Dependence of the pressure of YB (rock salt) on volume per atom

At which volume per atom does the pressure of YB (rock salt) reach -1.6 GPa, within 0.3 GPa? PBEsol calculations in VASP are used to find out. Runs are available only at 17.806, 18.484, 18.548 and 18.919 Å³.

We begin at 17.806 Å³ and obtain 4.0 GPa. The current value is too high, and a smaller volume means a higher pressure. This points to 18.484 Å³ as the next setting. It gives 0.3 GPa.

A straight line through the last two runs reaches the target at about 18.832 Å³. The nearest available setting, 18.919 Å³, gives -1.8 GPa. This meets the target of -1.6 GPa within the allowed deviation. No further runs are needed.